Among 10 films with (010) faces that contain antimony, we look for one with a surface energy of 0.93 J/m², to within 0.02 J/m². Each candidate is calculated in turn, with SevenNet-0 in SevenNet. The table lists the mean nearest-neighbour distance of each candidate, as known from earlier calculations.

```
candidate          crystal structure    film  mean nearest-neighbour distance (Å)
Al4Sb3As(010)                     Cm   8.6 Å                                2.553
GaIn2SbAs2(010)                 Imm2  19.6 Å                                2.591
Ga4InSb4P(010)                    Cm   8.6 Å                                2.568
ZnSb(010)                       Pbca  11.7 Å                                2.613
FeSb2(010)                      Pnnm   9.6 Å                                2.532
Al4SbAs2P(010)                    Cm   4.1 Å                                2.407
Al3Ga3Sb2As4(010)                 Cm   6.3 Å                                2.490
Co2SbAs(010)                      Cm  11.0 Å                                2.351
AlGa2SbAs2(010)                 Imm2   4.1 Å                                2.472
Ga3SbAs2(010)                   Imm2  18.5 Å                                2.510
```

The choice is guided by earlier results for films with (010) faces that contain antimony, in which those with a larger mean nearest-neighbour distance mostly have a lower surface energy.

1. First up is Ga3SbAs2(010), with a surface energy of 0.56 J/m².
2. Too low, so we move to a smaller mean nearest-neighbour distance and try Co2SbAs(010) (2.351 Å), which gives 0.92 J/m².

Close enough to 0.93 J/m². This crystal is the one we were after.